Task: find the strain along [0001] under uniaxial stress at which the volume per atom of AlInAs2 (R3m) reaches 25.090 Å³, within 0.030 Å³. Calculations with PBEsol in Quantum ESPRESSO 7.5. Runs are available only at -3, -2, -1 and 0 %.

At 0 %: 25.427 Å³.

Because stretching a crystal usually gives it more volume, a value that is too high calls for a step toward -2 %. Run at -2 %: 25.159 Å³.

The last step helped but did not reach the target, so -3 % is next. It gives 25.028 Å³.

No setting meets the tolerance. -3 % and -2 % are neighbouring settings and the target of 25.090 Å³ lies between their results, but neither is close enough. Closest: -3 %, at 25.028 Å³. Linear interpolation between the two reaches the target at about -2.5 %.